# A search over films with (11-20) faces for a chosen surface energy

Here the question is which crystal among 9 films with (11-20) faces reaches a surface energy of 1.9 J/m², within 0.1 J/m². We calculate the surface energy candidate by candidate with LDA in Quantum ESPRESSO 7.5. The following table shows the mean nearest-neighbour distance for each candidate, as obtained in earlier calculations.

```
candidate,crystal structure,film,mean nearest-neighbour distance (Å)
CdHgSeS(11-20),P3m1,4.2 Å,2.453
TaNbC2(11-20),R-3m,9.4 Å,2.142
NiPd(11-20),R-3m,6.6 Å,2.455
TiWCN(11-20),P3m1,4.3 Å,2.013
TiVCN(11-20),R3m,4.4 Å,1.972
CoIrRu(11-20),P3m1,3.9 Å,2.395
Sn2AsI(11-20),R-3m,8.5 Å,2.835
Al2Ga3As2P3(11-20),R3m,3.9 Å,2.304
LiZnSb(11-20),P6_3mc,8.7 Å,2.616
```

We can guide the search with a trend seen in earlier results for films with (11-20) faces: where the mean nearest-neighbour distance is larger, the surface energy is mostly lower. The calculation for CoIrRu(11-20), our first candidate, yields 3.3 J/m². Because the value is above the target, we look for a larger mean nearest-neighbour distance and take LiZnSb(11-20) (2.616 Å). Its result is 0.6 J/m². A straight line through the last two results puts the target at a mean nearest-neighbour distance of about 2.510 Å. Of the candidates left, NiPd(11-20) is closest, at 2.455 Å. It gives 2.3 J/m². We were looking for a crystal that meets the target of 1.9 J/m², and three runs have not produced one. Following the rule that guided the search and taking the results so far into account, such a crystal would need a mean nearest-neighbour distance somewhere between 2.455 Å and 2.616 Å. None of the candidates still untried lies in that range, so the search closes here, with the 2.3 J/m² of NiPd(11-20) as the closest result.